### Screening of crystals that contain niobium for a specified maximum zone-centre phonon frequency without LO shift

This memo sets out a search among 10 crystals that contain niobium for a maximum zone-centre phonon frequency without LO shift of 1231.4 cm⁻¹ within 30.0 cm⁻¹, calculating one candidate at a time with PBE in the unnamed code. The volume per atom of each candidate is known from earlier calculations and is listed below.

| candidate | structure | volume per atom (Å³) |
|---|---|---|
| Ba3Nb2ZnO9 | P-3m1 | 14.1 |
| Ta2NbO6 | P-3m1 | 10.4 |
| KNbO3 | P4mm | 13.5 |
| LiNb2HO6 | R3 | 10.0 |
| TaNb2AsO10 | Amm2 | 16.3 |
| Nb3Ir | Pm-3n | 17.2 |
| NbAl5 | P6_322 | 16.4 |
| LiZrNbCu | Pmm2 | 16.6 |
| Nb4PC2S | P-6m2 | 13.7 |
| Nb2Pd3Te8 | Pbam | 28.9 |

The selection draws on earlier results for crystals that contain niobium, in which a larger volume per atom has mostly been accompanied by a lower maximum zone-centre phonon frequency without LO shift.

1. NbAl5 was calculated first and gives 358.2 cm⁻¹.
2. Next comes LiNb2HO6, chosen for its smaller volume per atom of 10.0 Å³ because the last result was too low, and it yields 1227.9 cm⁻¹.

This crystal meets the requirement, and no further candidates need checking.